Finding the pressure that gives HfCdB2O6 (R-3) the wanted band gap

The question here is which pressure gives HfCdB2O6 (R-3) a band gap of 3.951 eV, within 0.010 eV, and we settled it with PBEsol calculations in Quantum ESPRESSO. The available runs are restricted to 0, 1.5, 3, 4.5 and 6 GPa, and intermediate settings were not computed.

The search began at 0 GPa, where the value is 3.868 eV. With the first run at an extreme setting giving too low a value, there was only one way to go, and 1.5 GPa was run next, giving 3.947 eV. The result falls within the tolerance, so no further runs are needed. In total the search took two runs.